The runs below search 16 point defects in crystals that contain molybdenum for one with a change in volume per atom of 0.8 %, within 0.1 %. Candidates are taken in turn, and each is calculated with PBE+D3(BJ) in GPAW. Earlier calculations give the distance to the site's neighbours of each candidate, and these values are listed in the following table.

```
candidate,crystal structure,defect,mean distance to neighbours (Å)
ZrMoTeS3,P3m1,16.7% I,2.824
ReMoTeS3,P3m1,16.7% Cl,2.575
Mo4Te3Se2S3,P3m1,"Re-doped, cell of 36 atoms",2.605
Mo2TeS3,P3m1,"As-doped, cell of 24 atoms",2.580
W2Mo2Se3S5,P3m1,"Sb-doped, cell of 36 atoms",2.734
MoS2,P6_3/mmc,"P-doped, +1% biaxial strain in the (0001) plane, cell of 24 atoms",2.415
TiMoS4,P-6m2,"P-doped, cell of 24 atoms",2.429
Ta2WMoS8,Pmm2,12.5% Cl,2.497
MoSeS,P-3m1,"P-doped, cell of 24 atoms",2.409
TaMoSe2S2,P3m1,"Al-doped, cell of 24 atoms",2.506
ZrMoS4,P-6m2,"As-doped, cell of 24 atoms",2.766
TaMoS4,P-3m1,"Bi-doped, cell of 36 atoms",3.001
Mo2SeS3,P3m1,"Br-doped, cell of 24 atoms",2.600
ReMo2S6,Cm,16.7% P,2.430
TaMo3Se3S5,Pm,10% Cl,2.490
WMoS4,P-6m2,25% P,2.438
```

Among point defects in crystals that contain molybdenum, earlier results indicate that a larger distance to the site's neighbours mostly goes with a larger change in volume per atom, so the search was steered by the distance to the site's neighbours of each candidate.

The search begins with P-doped TiMoS4, and the calculation gives −1.0 %.

The result is too low. A crystal with a larger distance to the site's neighbours is chosen next, namely Br-doped Mo2SeS3, with 2.600 Å, and the calculation gives 0.9 %.

This crystal is the one that was looked for, and the search stopped here.